We have 14 films that contain selenium. We want one with an ionisation energy of 5.134 eV, give or take 0.070 eV. Each candidate is calculated in turn with PBEsol in VASP 6.6.1. For each candidate, earlier calculations provide the band gap. These values are collected below.

| candidate | crystal structure | film | band gap (eV) |
|---|---|---|---|
| Te2Se(100) | C2 | 10.8 Å | 0.59 |
| KNaSe(110) | half-Heusler | 7.7 Å | 1.77 |
| Hg3Te2Se(100) | I-4m2 | 9.1 Å | 0.48 |
| Hg5Te3Se2(11-20) | R3m | 4.5 Å | 1.21 |
| RbGdSe2(11-20) | R-3m | 6.3 Å | 0.85 |
| Zn2HgTe2Se(100) | Imm2 | 4.3 Å | 1.53 |
| Pb3Te2Se(10-10) | P-3m1 | 15.5 Å | 0.53 |
| Cd3Hg3TeSe2S3(10-10) | P31m | 6.4 Å | 1.48 |
| RuSe2(001) | Pa-3 | 6.0 Å | 0.47 |
| Al2Se3(010) | Cc | 13.4 Å | 1.90 |
| Cd4Te2SeS(11-20) | R3m | 4.4 Å | 1.98 |
| MgCd2Se3(100) | I-4m2 | 6.4 Å | 1.76 |
| Ge2TeSe(11-20) | R3m | 8.2 Å | 0.56 |
| Hg2SeS(010) | Cm | 4.3 Å | 1.46 |

Earlier results for films that contain selenium show a trend. Those with a larger band gap mostly have a higher ionisation energy. We use this to guide the choice.

The search begins with MgCd2Se3(100), which gives 5.734 eV.

The result is too high. Hg5Te3Se2(11-20) has a smaller band gap, namely 1.21 eV. It comes out at 5.136 eV.

The target was 5.134 eV. This crystal meets it, so the search stops here.